Calculations with PET-MAD-S 1.6 in UPET are made for one candidate after another, to find which of 12 crystals of four elements has a volume per atom of 27.147 Å³ within 0.600 Å³. The mean atomic mass is already known for each candidate and is listed below.

| candidate | mean atomic mass (u) |
|---|---|
| Be2Cd2HgSe5 (P3m1) | 83.83 |
| Al2Ga2SbAs3 (C2) | 67.49 |
| In8SbAsP6 (Cm) | 81.32 |
| Ta2NbV3N6 (P31m) | 57.64 |
| Hf2WMoO10 (Pm) | 56.91 |
| AlGaSbAs (P3m1) | 73.35 |
| MgCdAuSn (F-43m) | 113.10 |
| Ta3Nb2Si2C3 (Imm2) | 82.09 |
| Zn3CdTe3S (Pmm2) | 90.43 |
| Cd6Te3SeS2 (Cm) | 100.03 |
| Sc3AlInN5 (I4mm) | 34.67 |
| K2CaMgF6 (Fm-3m) | 25.66 |

Within crystals of four elements, earlier data show that crystals with a higher mean atomic mass mostly also have a larger volume per atom. This is used to direct the search. Starting with Cd6Te3SeS2, the result is 30.599 Å³. This is too high, so a crystal with a lower mean atomic mass is taken next: Zn3CdTe3S, whose mean atomic mass is 90.43 u. It gives 27.467 Å³. This crystal fulfils the requirement. No further candidates are examined.